We search 12 crystals that contain oxygen for a density of 6.1 g/cm³. The tolerance is 0.2 g/cm³. Candidates are calculated one after the other with MACE-MPA-0 in MACE. For each candidate, the known mean atomic mass is given below.

\begin{tabular}{lrr}
\hline
candidate & structure & mean atomic mass (u) \\
\hline
ZrSn3O8 & P2 & 47.9 \\
Ba2CaHf3O9 & P4/mmm & 66.3 \\
Mg3Hg5O8 & Pm & 75.2 \\
ScNbGe2O6 & Amm2 & 37.9 \\
InBi3Se2O4 & Amm2 & 96.4 \\
MgCu3O4 & P4/mmm & 34.9 \\
Ca6Ge2SO & C2/m & 43.4 \\
Zr3HfO8 & Immm & 48.3 \\
Mg4SiSnO8 & P2/m & 26.6 \\
Ba2CaOsO6 & Fm-3m & 60.1 \\
CoPtO2 & R-3m & 71.5 \\
ZrHf2TiO8 & P-4m2 & 52.0 \\
\hline
\end{tabular}

For crystals that contain oxygen, mean atomic mass and density mostly rise together in earlier results. A higher mean atomic mass therefore suggests a higher density.

The search begins with CoPtO2, which gives 10.9 g/cm³.

This is too high, so a crystal with a lower mean atomic mass is next: Mg4SiSnO8, with 26.6 u. It gives 4.2 g/cm³.

A linear estimate from the last two results points to a mean atomic mass near 39.3 u. The closest remaining candidate is ScNbGe2O6 (37.9 u). Its result is 4.4 g/cm³.

Since the value is too low, we try ZrHf2TiO8. Its mean atomic mass of 52.0 u is higher. The result is 7.7 g/cm³.

The last two results suggest, by a linear estimate, a mean atomic mass of about 45.2 u. Ca6Ge2SO is closest among those left, at 43.4 u. It yields 2.9 g/cm³.

A straight line gives about 49.1 u for the mean atomic mass. Among the remaining crystals, Zr3HfO8 (48.3 u) is nearest. The result is 6.1 g/cm³.

This crystal is the one sought, and the search stops.